### A search among films that contain silicon for a wanted value of work function

Among 13 films that contain silicon, I looked for one with a work function of 3.713 eV (within 0.040 eV), calculating candidates one by one with PBE in the unnamed plane-wave code.

Listed here is the mean nearest-neighbour distance of each candidate, as obtained in earlier calculations.

| candidate | crystal structure | film | mean nearest-neighbour distance (Å) |
|---|---|---|---|
| Ta3Nb2Si10(0001) | – | 11 Å, Nb at the surface | 2.5853 |
| CoIrSiGe(100) | P2_1 | 4.7 Å | 2.3929 |
| ZrTiSi4(110) | F222 | 6.4 Å | 2.5051 |
| HfTiSi2(010) | – | 8 Å, Hf at the surface | 2.6403 |
| TiSiGe(001) | C2/c | 6.5 Å | 2.5672 |
| ZrSi2(110) | Fddd | 6.6 Å | 2.5042 |
| Co2Si(100) | Pnma | 7.3 Å | 2.3037 |
| TaPtWSi2Ge(100) | – | 8 Å, Pt at the surface | 2.6377 |
| VCoSi(110) | half-Heusler | 7.7 Å | 2.2680 |
| TiVSi4(010) | Amm2 | 7.0 Å | 2.4535 |
| Hf2W10Si15Ge3(010) | – | 12 Å, Hf at the surface | 2.5688 |
| CoNi2Si6(100) | Immm | 3.8 Å | 2.3053 |
| CaZrSi2(010) | Amm2 | 6.1 Å | 2.6425 |

Among films that contain silicon, a larger mean nearest-neighbour distance has generally gone together with a smaller work function in earlier results. The selection here is guided accordingly.

1. The calculation for ZrTiSi4(110), the first candidate, gives 3.972 eV.
2. The value is too high. Moving to a larger mean nearest-neighbour distance, the next candidate was Ta3Nb2Si10(0001), with 2.5853 Å, and it gave 4.080 eV.
3. The result for Ta3Nb2Si10(0001) moved away from the target, against the rule of thumb, so the mean nearest-neighbour distance is evidently not all that counts. Since the result is above the target, I chose a crystal with a larger mean nearest-neighbour distance, namely CaZrSi2(010) (2.6425 Å), which gave 3.700 eV.

This is the crystal in question, and the search ends after three runs.